For ZrHfS4 (single layer), we look for the biaxial strain in its plane that brings the ionisation energy to 6.43 eV, to within 0.01 eV, using PBEsol calculations in Quantum ESPRESSO 7.5. The available settings are limited to 0, +0.75, +1.5 and +3 %.

At 0 %, the first result is 6.37 eV.

Run one used an extreme setting, and its value was too low. That leaves settings on one side only, and +0.75 % comes next, giving 6.43 eV.

Close enough to 6.43 eV, so no further runs are needed.